This memo sets out a search for the pressure giving TaVO5 (P2_1/m) a volume per atom of 12.526 Å³ within 0.020 Å³, using PBEsol calculations in VASP. Calculations can only be run at the following settings: 0, 1.5, 3, 4.5 and 6 GPa.

A first calculation at 0 GPa yields 12.826 Å³. With the current result too high, the search moves to 1.5 GPa, because pressure lowers the volume per atom. The new value is 12.711 Å³. A straight line through the last two runs reaches the target at about 3.9 GPa. The nearest available setting is 4.5 GPa, which gives 12.512 Å³. This is within tolerance of the target, so the search ends after three runs.